# The density of crystals with the half-Heusler structure and the search for a target value

Among 14 crystals with the half-Heusler structure, we search for one with a density of 10.7 g/cm³ within 0.3 g/cm³, calculating each candidate separately with rev-vdW-DF2 in CP2K 2026.2. Below, the table lists the mean atomic mass of each candidate, which is already known.

| candidate | mean atomic mass (u) |
|---|---|
| LuNiBi | 147.55 |
| LuPtBi | 193.01 |
| VRuSi | 60.03 |
| RuWSi | 104.33 |
| TiPtGe | 105.19 |
| LiGaC | 29.56 |
| TiPdSi | 60.79 |
| LiMgP | 20.74 |
| PdPtSi | 109.86 |
| HfPdSi | 104.33 |
| LuPdBi | 163.46 |
| LiZnP | 34.43 |
| RuMoSi | 75.03 |
| ZrPdSi | 75.24 |

The choice was guided by earlier results for crystals with the half-Heusler structure, among which those with a higher mean atomic mass mostly also have a higher density. VRuSi is calculated first, with a result of 6.4 g/cm³. The result is below the target, so we choose a crystal with a higher mean atomic mass, namely PdPtSi (109.86 u). It gives 11.7 g/cm³. Since the value is too high, the next candidate is RuWSi, with a lower mean atomic mass of 104.33 u. Its result is 10.6 g/cm³. This is within the tolerance, and the search ended after three runs with this crystal.